**Selecting from films that contain arsenic by ionisation energy**

Which of 9 films that contain arsenic has an ionisation energy of 5.437 eV, within 0.020 eV? We calculate the ionisation energy one candidate at a time with optB86b-vdW in VASP. The structures come from a prior relaxation with PBEsol. The table below lists the band gap for each candidate, taken from earlier calculations.

| candidate | crystal structure | film | band gap (eV) |
|---|---|---|---|
| GaInAsN(11-20) | P3m1 | 3.7 Å | 1.712 |
| AlTlAsP(11-20) | P3m1 | 8.2 Å | 0.980 |
| AlInAs2(11-20) | R3m | 12.5 Å | 1.026 |
| LiAsSe2(110) | C2/m | 10.9 Å | 0.523 |
| Zn7Al7As2P5S7(11-20) | – | 13 Å, As at the surface | 1.773 |
| Ga2AsN(11-20) | P3m1 | 7.1 Å | 0.588 |
| Al6SbAsP4(100) | – | 8 Å, Sb at the surface | 1.194 |
| Al3AsP2(100) | – | 8 Å, As at the surface | 1.306 |
| Al6AsP4N(100) | – | 8 Å, N at the surface | 1.333 |

Earlier results for films that contain arsenic show that those with a larger band gap mostly have a higher ionisation energy. We use this to guide the choice. The search begins with AlInAs2(11-20) and obtains 5.228 eV. Too low, so we turn to a larger band gap and pick Al6AsP4N(100) (1.333 eV). The result is 5.413 eV. The value lies below the target, so the next candidate has a larger band gap: GaInAsN(11-20) at 1.712 eV, giving 5.438 eV. With this the target 5.437 eV is reached, and this crystal is our answer. The search uses three runs.